# Finding the biaxial strain in the (0001) plane that gives Zr3Si3N8 (R3) a wanted band gap

Calculations with LDA in CP2K are used to determine the biaxial strain in the (0001) plane at which the band gap of Zr3Si3N8 (R3) comes to 2.558 eV, within a tolerance of 0.020 eV. It should be kept in mind that the geometries come from a prior relaxation with PBEsol. A run is possible at each of -4.5, -3, -1.5 and 0 %, and these are the only settings we can use.

At 0 %, the initial run gives a value of 2.372 eV. An extreme setting was used for the first run, and the value it produced is too low. This leaves settings on one side only, and the natural next step is −1.5 %. That run gives 2.436 eV. A straight line through the last two runs reaches the target at about −4.4 %. The nearest available setting is −4.5 %, and there the result is 2.586 eV. Since the runs at −4.5 % and −1.5 % bracket the target, we choose −3 %, which lies between them, and obtain 2.510 eV. Between the neighbouring settings −4.5 % and −3 % the result passes the target of 2.558 eV, but neither of them lands within the tolerance. The search therefore stops here, with −4.5 % as the closest setting at 2.586 eV. Drawing a straight line between the two results, one would expect to hit the target at about −3.9 %.